# Lattice parameter a of Fe13Sn3 (Pm-3m) as a function of pressure

This section determines the pressure at which the lattice parameter a of Fe13Sn3 (Pm-3m) reaches 5.9634 Å, within 0.0050 Å, using MACE-MPA-0 calculations in MACE. Calculations are available only at the settings 0, 2.5, 5 and 10 GPa.

The search begins at 5 GPa, where the result is 5.9067 Å. It is known that pressure usually shortens the lattice parameters. As the result so far is too low, the search moves to 2.5 GPa, where the value is 5.9348 Å.

The last two runs, joined by a straight line, point to roughly 0.0 GPa. At 0 GPa, the closest setting that can be used, the result is 5.9654 Å. This is within the tolerance, and the search ends after three runs.